Selecting among crystals of space group P4/m that contain oxygen by longitudinal speed of sound

The aim was to identify which of 16 crystals of space group P4/m that contain oxygen had a longitudinal speed of sound of 6.85 km/s within 0.04 km/s. Candidates were calculated one after the other with MACE-MPA-0 in MACE 0.3.16.

The mean atomic mass, already known for every candidate, is listed in the following table.

```
candidate  mean atomic mass (u)
Sr2ZrPbO6                    57
Li2VBiO6                     37
Li2TaSbO6                    41
Sr2HfNbO6                    54
Li2BiSbO6                    44
Li2TaNbO6                    38
Na2TaNbO6                    42
Sr2NbSnO6                    48
Sr2HfTiO6                    50
Sr2ZrSnO6                    48
Sr2ZrHfO6                    54
HfCd2SnO6                    62
Sr2ZrNbO6                    46
Sr2HfPbO6                    66
TaNbAg2O6                    59
HfGe2SnO6                    54
```

Previous results on crystals of space group P4/m that contain oxygen showed the mean atomic mass and the longitudinal speed of sound mostly moving in opposite directions, those with a higher mean atomic mass having a lower longitudinal speed of sound. This guided the search.

1. First, 6.12 km/s was obtained for Sr2NbSnO6.
2. As the result was too low, Li2TaNbO6 followed, with a lower mean atomic mass of 38 u. It gave 6.97 km/s.
3. This result was too high, so a crystal with a higher mean atomic mass was taken next: Li2TaSbO6, with 41 u, gave 6.85 km/s.

This crystal was accordingly the one sought, and no further candidates were examined after three runs.